Calculations with PBE+D3(BJ) in VASP locate the biaxial strain in the (0001) plane at which the volume per atom of MoS2 (P6_3/mmc) comes to 16.658 Å³, accepting a deviation of 0.060 Å³. We compute this quantity only at -2, -1, 0, +1 and +2 %.

The search begins at 0 %, which yields 17.265 Å³.

So far the value is too high. The known trend that stretching a crystal usually gives it more volume points toward −1 %, and the run there produces 16.979 Å³.

A linear estimate from the last two runs puts the target near −2.1 %, so we run at −2 %, the closest available setting, and obtain 16.697 Å³.

With this value inside the tolerance around the target of 16.658 Å³, the search concludes.